# Pressure as a control on the entropy at 298 K of BaO (rock salt)

The task was to find the pressure that brought the entropy at 298 K of BaO (rock salt) to 34.72 J/(K·mol of atoms), within 0.10 J/(K·mol of atoms). Calculations were done with PET-OMAD-S in UPET. Only the settings 0, 1.5, 3 and 6 GPa were accessible to the calculations.

Starting at 0 GPa, we obtained 37.56 J/(K·mol of atoms). With the first run at one end of the range and its value too high, the remaining settings all lay on one side. We ran 1.5 GPa next and obtained 36.60 J/(K·mol of atoms). A straight line through the last two runs reached the target at about 4.4 GPa. The nearest available setting was 3 GPa, which gave 35.85 J/(K·mol of atoms). A linear estimate from the last two runs put the target near 5.3 GPa, so we ran at 6 GPa, the closest setting available. It gave 34.71 J/(K·mol of atoms). This met the target of 34.72 J/(K·mol of atoms) within the tolerance after four runs in total.